## Matching a wanted transverse speed of sound within crystals of space group R3m

Search over 12 crystals of space group R3m for a transverse speed of sound of 2.716 km/s, within 0.050 km/s. One PET-OMAD-S calculation per candidate, run in UPET 0.3.1. Known mean atomic mass of each candidate:

| candidate | mean atomic mass (u) |
|---|---|
| Ti2Ta3Si2C3 | 73 |
| HgSiN2 | 64 |
| ZrVWC2 | 70 |
| Si4Ge4SnC | 53 |
| Si5Ge4Sn | 55 |
| MgSnTeSe | 87 |
| YScN2 | 40 |
| In2AsP | 84 |
| Mg3Zn4HgS8 | 49 |
| CsGeBr3 | 89 |
| GaIn4SbAs4 | 95 |
| AlBP2 | 25 |

For crystals of space group R3m, earlier results link mean atomic mass and transverse speed of sound: where the mean atomic mass is higher, the transverse speed of sound is mostly lower. This sets the order of the search.

Run 1, CsGeBr3: 1.452 km/s. To bring the value up, Mg3Zn4HgS8 is chosen for its lower mean atomic mass (49 u). Result: 2.436 km/s. From the last two results on a straight line, the target lies at about 38 u in mean atomic mass. The run on YScN2 (40 u) gives 2.956 km/s. The search ended without a match. Based on the results so far and the search rule, the wanted crystal should have a mean atomic mass between 40 u and 49 u, but none of the untried candidates falls in that range. The closest result was that of YScN2, at 2.956 km/s.